Using SIESTA 5.4.2 with RPBE, we calculate the density of one candidate at a time until one of the 13 crystals of space group Pm comes within 0.2 g/cm³ of 5.0 g/cm³. Here are the candidates together with their known mean atomic mass.

```
candidate     mean atomic mass (u)
Ti3PdSi4                        45
CoPd4PtSi3                      85
Mg3In3Si2                       59
Al3Ga3Ni2Pt2                    80
ZrTa3Si4                        93
Zn2Hg2SeS3                      88
Co2Ni2PtSi3                     64
Al2Ga2BiAs3                     78
CoNiSiGe                        55
Zn2Cd2SeS3                      66
WSnO5                           55
NiPd3Pt4Si8                     86
Mg2Zn2SeS3                      44
```

For crystals of space group Pm, earlier results give a useful rule: the mean atomic mass and the density mostly rise together, so a higher mean atomic mass points to a higher density. We let this guide the search. Our first calculation is for NiPd3Pt4Si8, with a result of 9.5 g/cm³. That is too high, so we turn to a crystal with a lower mean atomic mass: CoNiSiGe, with 55 u. It gives 6.9 g/cm³. To bring the result down, we pick a crystal with a lower mean atomic mass, namely Mg2Zn2SeS3 at 44 u. The calculation gives 3.1 g/cm³. That is too low, so we turn to a crystal with a higher mean atomic mass: Ti3PdSi4, with 45 u. It gives 4.9 g/cm³. This result agrees with 5.0 g/cm³ within the tolerance, and the search ends with this crystal after four runs.